Finding the right biaxial strain in the (0001) plane for the density of Al5GaN6 (P3m1)

In this part we want to find the biaxial strain in the (0001) plane at which the density of Al5GaN6 (P3m1) reaches 3.882 g/cm³, within 0.020 g/cm³. To answer this we ran calculations with PBEsol in the unnamed plane-wave code. Only the settings -4.5, -3, -1.5 and 0 % were possible for the runs.

The run at 0 % comes out at 3.763 g/cm³.

Our current value is too low. From physics we expect that stretching a crystal usually lowers its density. Following that, we chose -3 %, and it gave 3.935 g/cm³.

From a straight line through the last two runs we expect the target at about -2.1 %. The nearest setting is -1.5 %, giving 3.846 g/cm³.

The target of 3.882 g/cm³ lies between the results for -3 % and -1.5 %, which are neighbouring settings, but neither result is within the tolerance. The closest one is -1.5 % with 3.846 g/cm³. A straight line between the two results would reach the target at about -2.1 %.